**Finding the right share of Sb replaced by As for a chosen maximum zone-centre vibration frequency in Al5Ga3Sb8 (Cm)**

The goal is a maximum zone-centre vibration frequency of 335 cm⁻¹ for Al5Ga3Sb8 (Cm), give or take 2 cm⁻¹. The question is what share of Sb replaced by As gets there. We use PET-OMat-S+D3(BJ) calculations in UPET to find out. Runs were possible at a fixed set of settings only. These were 0, 12.5, 62.5 and 75 %.

A first calculation at 62.5 % gives 360 cm⁻¹.

That is too high. One run does not show which way to go, so we try 75 %. It gives 366 cm⁻¹.

A straight line through the last two runs hits the target at about 10 %. The nearest available setting is 12.5 %. It gives 339 cm⁻¹.

Draw a straight line through the last two points. It reaches the target near 3 %. At 0 %, the nearest option, the result is 334 cm⁻¹.

That is within the tolerance, and the search ends.

The following table gathers the runs described above, in the order they were done.

| share replaced (%) | max. vibration at Γ (cm⁻¹) |
|---|---|
| 62.5 | 360 |
| 75 | 366 |
| 12.5 | 339 |
| 0 | 334 |